### Finding a crystal with a chosen maximum zone-centre phonon frequency without LO shift among crystals of space group Cc

Among 10 crystals of space group Cc, one with a maximum zone-centre phonon frequency without LO shift of 893.3 cm⁻¹ is sought. The tolerance is 20.0 cm⁻¹. Calculations run one by one with the unnamed plane-wave code and r2SCAN.

Earlier calculations give the mean nearest-neighbour distance of each candidate. The table lists these values.

\begin{tabular}{lr}
\hline
candidate & mean nearest-neighbour distance (Å) \\
\hline
Sb2TeSeS & 2.5869 \\
Ca2MgS3 & 2.5458 \\
TiGeP2O & 1.9916 \\
Ga2S3 & 2.2471 \\
BeCd2Se3 & 2.3782 \\
ZnCd2Se3 & 2.5218 \\
Ca2MgTe3 & 2.8910 \\
Ca2MgSe3 & 2.6671 \\
Ge2SiN4 & 1.7784 \\
Ga2TeSeS & 2.3875 \\
\hline
\end{tabular}

Among crystals of space group Cc, a larger mean nearest-neighbour distance mostly goes with a lower maximum zone-centre phonon frequency without LO shift. This rule comes from earlier results. It is used to pick the next candidate. The search starts with Sb2TeSeS. The result is 317.5 cm⁻¹. A result that is too low calls for a smaller mean nearest-neighbour distance. The candidate Ge2SiN4 has 1.7784 Å. It yields 905.6 cm⁻¹. With this result the search is complete after two runs. This crystal is the answer.